### InAs (zinc blende): finding the biaxial strain in the (001) plane that gives the wanted in-plane stress

We want the in-plane stress of InAs (zinc blende) to be −0.78 GPa, give or take 0.10 GPa. The setting we change is the biaxial strain in the (001) plane. Each run is a PET-OMat-S calculation in UPET. Only a fixed set of settings can be run: -2, -1, +1 and +2 %.

We start at −2 %. The result is −1.48 GPa. With the value too low, we look to what we know: more stretching needs more tensile stress. This points to −1 %, which gives −0.74 GPa. Good, that is within the tolerance. No more runs are needed.